### Searching among crystals of space group Cmcm for a crystal with a chosen formation energy

The aim is to find which of 12 crystals of space group Cmcm has a formation energy of -0.808 eV/atom, within 0.100 eV/atom, calculating one candidate at a time with r2SCAN in GPAW.

For all candidates the mean atomic mass is known in advance, as the table shows.

| candidate | mean atomic mass (u) |
|---|---|
| CaSn | 79.39 |
| Re3C | 142.66 |
| NaAlF4 | 20.99 |
| Al2O3 | 20.39 |
| CrSbO4 | 39.63 |
| BaSrZrO4 | 54.31 |
| CsAu2Cl3 | 105.53 |
| NaBF4 | 18.30 |
| CuSe | 71.26 |
| TaNbO5 | 50.55 |
| YRe2SiC | 100.28 |
| NaGaF4 | 28.12 |

In earlier results for crystals of space group Cmcm, mean atomic mass and formation energy mostly rise together: a higher mean atomic mass goes with a higher formation energy. This guides the choice.

Starting with NaGaF4, the calculation gives -2.935 eV/atom. Since the result is too low, CaSn is chosen next for its higher mean atomic mass of 79.39 u, and it gives -0.742 eV/atom. With this result the crystal that was looked for has been found.